Calculations with PBEsol, performed with GPAW 26.7.0, are used to establish at which pressure the density of HfSi4GeO12 (C2) comes to 4.39 g/cm³ within 0.06 g/cm³. The settings open to calculation are restricted to 0, 3, 6 and 9 GPa.

A first calculation is made at 0 GPa, giving 3.63 g/cm³.

Because the current result is too low and pressure raises the density, the search proceeds to 6 GPa. The value found there is 4.38 g/cm³. The tolerance is thereby met, and no further runs are needed.